# Finding a crystal with a set effective electron mass among crystals that contain magnesium

Among 14 crystals that contain magnesium, the aim was an effective electron mass of 1.496 mₑ to within 0.060 mₑ. Each candidate was calculated in turn with PBE in CP2K. The geometries used here came from an earlier relaxation with PBEsol. From earlier calculations, the candidates had the following values of band gap:

```
candidate             band gap (eV)
Mg4SiPbO8 (F-43m)             2.038
Mg2SiGeN4 (Pc)                3.446
MgFePbH6 (F-43m)              0.679
MgZnO2 (R-3m)                 2.591
MgCdW2O8 (P2)                 3.168
Mg6ZnO7 (R-3m)                3.498
MgZr2O5 (Cmcm)                4.487
MgZn7Te8 (Pm)                 1.334
Na2MgGeO4 (C2/m)              2.814
MgSnPbS3 (I4mm)               0.456
MgHf2ZnAl8N12 (Cm)            3.552
Mg4Cd4Se3S5 (R3m)             1.092
MgZnCd4Te4Se2 (P3m1)          0.564
MgScGaO4 (R3m)                3.276
```

The choice was guided by earlier results for crystals that contain magnesium: a larger band gap mostly went with a larger effective electron mass.

The first candidate was MgZnCd4Te4Se2, with an effective electron mass of 0.079 mₑ.

Too low: the next choice was MgScGaO4, whose band gap was larger at 3.276 eV. The result was 0.415 mₑ.

The value fell short of the target, so we moved to a larger band gap and took MgZr2O5 (4.487 eV), which gave 1.477 mₑ.

This crystal was the one sought, which ended the search.